Calculations with MACE-MPA-0 in MACE were used to find the share of Sn replaced by Ge at which the volume per atom of YMn6Sn6 (P6/mmm) came to 15.268 Å³, to within 0.200 Å³. Runs were available for 0, 16.7, 66.7, 83.3 and 100 %, and only for these.

Starting at 0 %, the calculation returned 18.532 Å³. Next came 16.7 %, which gave 17.850 Å³. It was chosen because the first run, made at an extreme setting, had given a value that was too high, leaving settings on one side only.

A straight line through the last two runs reached the target at about 80 %. The nearest available setting was 83.3 %, which gave 15.255 Å³. This lay close enough to 15.268 Å³, and the search was ended after three runs.